### Finding the strain along [0001] under uniaxial stress that gives ZrSiC2 (R3m) a chosen volume per atom

This section looks for the strain along [0001] under uniaxial stress at which the volume per atom of ZrSiC2 (R3m) comes to 13.510 Å³ (to within 0.008 Å³). The calculations use r2SCAN in the unnamed code. Only the settings 0, +0.75, +1.5 and +2.25 % are available for calculation.

The first run, at +1.5 %, gives 13.451 Å³.
As things stand the result is too low. We know that stretching a crystal usually gives it more volume, and this points towards +2.25 %. That setting gives 13.505 Å³.
The result falls within the tolerance, so no further runs are needed. In all, two runs were made.